The aim is to find the share of Sc replaced by Al at which the lattice parameter a of ScN (rock salt) reaches 4.310 Å, within 0.020 Å, using MACE-MPA-0+D3(BJ) calculations in MACE. At present, the calculations can be carried out at 0, 25, 50, 75 and 100 % only.

Starting at 0 %, the calculation gives 4.476 Å. Starting from an end setting gave a result that is too high. The search therefore proceeds in the one direction left open, to 25 %, where the result is 4.395 Å.

From the last two runs, a straight line puts the target at about 51 %. Closest to that is 50 %, with a result of 4.307 Å. That is close enough to 4.310 Å, and the search stops after three runs.